# Finding the biaxial strain in the (100) plane that gives ZrWO5 (Pm) its wanted volume per atom

The task: find the biaxial strain in the (100) plane that gives ZrWO5 (Pm) a volume per atom of 13.043 Å³, within 0.040 Å³. We use PBEsol in GPAW. The available runs use -4.5, -3, -1.5 and 0 %, and nothing lies in between.

A first run at 0 % returns 13.609 Å³. The current result is too high. Since stretching a crystal usually gives it more volume, the next run moves to −1.5 %, which gives 13.306 Å³. A linear estimate from the last two runs puts the target near −2.8 %. We run the nearest available setting, −3 %, and obtain 13.025 Å³. The result falls within the tolerance, which completes the search.